### Finding a crystal with a given longitudinal speed of sound among crystals that contain phosphorus

We have 16 crystals that contain phosphorus. We want one with a longitudinal speed of sound of 7.306 km/s, give or take 0.100 km/s. Each candidate is calculated separately with PBE in the unnamed code.

For each candidate, the mean atomic mass is already known. Here it is:

| candidate | structure | mean atomic mass (u) |
|---|---|---|
| Ga5InAs3P3 | P31m | 65.09 |
| Al6Sb3AsP2 | Cm | 55.34 |
| Al4SbAs2P | P-42m | 51.31 |
| ScP | rock salt | 37.97 |
| In2BSb2P | P3m1 | 85.82 |
| AlIn2P3 | P3m1 | 58.26 |
| Al3As2P | Imm2 | 43.63 |
| TaP | I4_1md | 105.96 |
| Ga7Sb3AsP3 | R3 | 72.94 |
| Ga2SbP | P-4m2 | 73.05 |
| BPO4 | I-4 | 17.63 |
| Al4SbAsP2 | R3m | 45.82 |
| TaNbP2O10 | P4mm | 35.41 |
| CaMgTi2P4 | P4/mmm | 35.50 |
| Ga4In2As3P3 | Cm | 68.85 |
| Ga2AsP | Cm | 61.34 |

We can lean on earlier results for crystals that contain phosphorus. In those, the longitudinal speed of sound is mostly lower where the mean atomic mass is higher. So we pick candidates with that in mind.

The first candidate is Al3As2P. Its longitudinal speed of sound comes out at 6.323 km/s. That is too low. So we want a crystal whose mean atomic mass is lower. We take BPO4, with a mean atomic mass of 17.63 u. It gives 7.239 km/s. That result falls inside the tolerance. The search ends here with this crystal, after two runs.